**Searching crystals that contain sulfur for a chosen mean nearest-neighbour distance**

The task: find, among 11 crystals that contain sulfur, a crystal whose mean nearest-neighbour distance equals 2.5512 Å to within 0.0100 Å. LDA calculations in SIESTA handle one candidate at a time. The candidates and their known mean atomic masses:

| candidate | mean atomic mass (u) |
|---|---|
| SiS2 (rutile) | 30.7 |
| Pt2TeSe2S (P3m1) | 118.0 |
| TaPtSeS3 (Pm) | 91.9 |
| Cd4GeTe2S3 (I4mm) | 87.4 |
| Hg5Te4S (R3m) | 154.5 |
| Nb2Mo2TeSe6S (P3m1) | 84.3 |
| NbSn3Se4S4 (Pm) | 74.4 |
| Bi4Te4SeS (C2/m) | 145.7 |
| GaInSeS (Cm) | 73.9 |
| ScS (rock salt) | 38.5 |
| Cd5TeSe2S2 (I-4m2) | 91.2 |

Earlier results on crystals that contain sulfur guide the search. In that group, crystals whose mean atomic mass is higher mostly have a larger mean nearest-neighbour distance. The first candidate is NbSn3Se4S4, and its mean nearest-neighbour distance comes out as 2.5311 Å. The value lies below the target, so the next candidate has a higher mean atomic mass: Nb2Mo2TeSe6S at 84.3 u, giving 2.5527 Å. The result satisfies the target 2.5512 Å, so the search ends here. It takes two runs.